The question was at which pressure the lattice parameter a of MoB (I4_1/amd) would be 3.0857 Å, with a tolerance of 0.0009 Å. It was answered by runs with PBEsol in VASP. The available settings were limited to 0, 2, 4 and 6 GPa, and no runs were made at other values.

Starting at 0 GPa, the calculation returned 3.1039 Å. It was known that pressure usually shortens the lattice parameters. As the value was too high, 4 GPa was chosen next, and it gave 3.0917 Å. A linear estimate from the last two runs gave about 6.0 GPa, and the calculation was therefore made at 6 GPa, the nearest setting, yielding 3.0858 Å. This was within the tolerance, and the search ended.